### Biaxial strain in the (001) plane as a handle on the volume per atom of Ge2SiN4 (I-42d)

At which biaxial strain in the (001) plane does the volume per atom of Ge2SiN4 (I-42d) come to 10.688 Å³, within 0.009 Å³? Calculations with PBEsol in Quantum ESPRESSO answer this. Keep in mind that calculations are possible at -1.5, -1, -0.5 and 0 % only.

The first run, at -1 %, gives 10.622 Å³.

So far the result is too low, and it is known that stretching a crystal usually gives it more volume. The search therefore continues with -0.5 % and obtains 10.669 Å³.

The last step went the right way but not far enough, so the next run is at 0 %. It gives 10.716 Å³.

The search ends without a match. The settings -0.5 % and 0 % are next to each other among those available, and 10.688 Å³ falls between their results, but neither result is within the tolerance. The nearest is -0.5 % at 10.669 Å³, and a linear interpolation puts the target at roughly -0.30 %.